The question was at which share of Hg replaced by Mg CdHg3Te3S (Pmm2) would have a volume per atom of 32.449 Å³, to within 0.100 Å³. Calculations with PBE in GPAW were used to answer it. The only settings at which runs could be carried out were 0, 33.3, 66.7 and 100 %.

I started at 33.3 %, which gave 33.160 Å³.

The value was above the target. Since one run could not show the direction, a second run was made at 100 %, which gave 31.443 Å³.

A linear estimate from the last two runs put the target at about 61 %. The closest setting available was 66.7 %, and the run there gave 32.419 Å³.

As this was close enough to 32.449 Å³, the search was finished.